The aim was to find, among 12 films with (010) faces, a crystal whose ionisation energy is 5.553 eV to within 0.060 eV. Each candidate was calculated separately using PBEsol in Quantum ESPRESSO 7.5.

For each candidate, the band gap from earlier calculations is as follows.

\begin{tabular}{lrrr}
\hline
candidate & crystal structure & film & band gap (eV) \\
\hline
BaCSNCl(010) & P2\_1/m & 9.2 Å & 3.96 \\
AlGaS3(010) & Cm & 3.6 Å & 1.38 \\
Al2GaInS6(010) & Cm & 3.7 Å & 1.42 \\
MnZnCdTe3(010) & Imm2 & 6.6 Å & 0.21 \\
B4PN3(010) & Cm & 5.4 Å & 2.54 \\
Si7Sn(010) & Cmm2 & 4.8 Å, H-capped & 0.66 \\
ScAlN2(010) & C2/m & 4.5 Å & 0.38 \\
Sb4Te3Se3(010) & C2/m & 4.1 Å & 1.29 \\
BiSb3Te4Se2(010) & Cm & 4.2 Å & 1.25 \\
ZrGeO4(010) & Cmmm & 6.7 Å & 1.87 \\
AlGa3As2P2(010) & Cm & 3.9 Å & 1.72 \\
ZnCdO2(010) & Pmc2\_1 & 6.0 Å & 1.06 \\
\hline
\end{tabular}

The choice of the next candidate is guided by earlier results for films with (010) faces, in which a larger band gap mostly coincided with a higher ionisation energy. For the first candidate, Al2GaInS6(010), the ionisation energy comes out as 5.619 eV. The value is too high. Moving to a smaller band gap, the next candidate was AlGaS3(010), with 1.38 eV, and it gave 5.583 eV. This crystal is accordingly the one that was being looked for, and no further candidates need to be examined.